This memo covers a search through 15 crystals of three elements for an elastic constant C33 of 203.0 GPa, with a tolerance of 10.0 GPa. I run PET-OMAD-S calculations in UPET on one candidate at a time. For each candidate, the mean nearest-neighbour distance is known from earlier calculations:

```
candidate  structure  mean nearest-neighbour distance (Å)
TaSiGe        P4/nmm                                2.596
AgAu2Sn        P-6m2                                2.749
Mg4PBr5        P-62m                                2.568
NiCu2Hg       P4/mmm                                2.624
RbLiSe        P4/nmm                                2.898
WMo2C3         P-6m2                                2.183
HfMoC           P3m1                                2.168
Ag3BrCl2      I4/mmm                                2.696
ZnCdTe2        P-4m2                                2.687
CuSn4As3       P-6m2                                2.701
YSc3As4         R-3m                                2.736
CsScSe2         R-3m                                2.914
ZrTiTa12         R-3                                2.821
BaAuSb      P6_3/mmc                                3.022
Co2RuSi3      P4/mmm                                2.417
```

Earlier results for crystals of three elements show that those with a larger mean nearest-neighbour distance mostly have a lower elastic constant C33. This relation guides the choice among the candidates. I began with YSc3As4. Its elastic constant C33 comes out as 133.4 GPa. That is too low, so the next candidate should have a smaller mean nearest-neighbour distance. I chose NiCu2Hg, whose mean nearest-neighbour distance is 2.624 Å. It gives 195.0 GPa. This crystal meets the criterion, so I stopped after two runs.